At which number of layers does GaS (P-6m2) reach an ionisation energy of 6.8 eV, within 0.1 eV? We answer that by running HSE06@PBE calculations in GPAW 26.7.0. The atomic positions and cells were relaxed with PBE+D3(BJ) first. The runs are limited to 1, 2, 3 and 4 layers, with nothing in between.

At 2 layers, the result is 6.5 eV.

That's too low, and from one run we can't tell which way to go, so we try 4 layers. It gives 6.2 eV.

Wrong direction, so we go the other way, to 1 layer, and get 6.8 eV.

This is close enough to 6.8 eV, within the tolerance, so the search is done after three runs.